The lattice parameter a of TiPbSO2 (Pmm2) is to be brought to 3.8110 Å, with a tolerance of 0.0010 Å, by varying the pressure. All values are obtained from PBEsol calculations in Quantum ESPRESSO. Calculations can be carried out at the following settings only: 0, 3, 6 and 9 GPa.

First, the calculation is carried out at 0 GPa. The result is 3.7225 Å.

A result that is too low was obtained at the extreme setting used first. Hence only the settings on the remaining side need be considered. With 3 GPa, the value 3.7916 Å is found.

Since the last step did not go far enough, 6 GPa is tried next, in the same direction. The result is 3.8114 Å.

This meets the target: at 6 GPa, the value is 3.8114 Å.